Setting the pressure to match a wanted lattice parameter a for NbMnP2 (P-3m1)

At what pressure does NbMnP2 (P-3m1) reach a lattice parameter a of 3.257 Å, to within 0.002 Å? To find out, we run MACE-MPA-0 calculations in MACE at several settings. The settings available for a run are 0, 1.5, 3 and 4.5 GPa, and nothing in between.

At 1.5 GPa, the first calculation comes out at 3.279 Å. The current result is too high. It is known that pressure usually shortens the lattice parameters, so the search continues with 4.5 GPa. This gives 3.256 Å. That is close enough to 3.257 Å, and the search ends after two runs.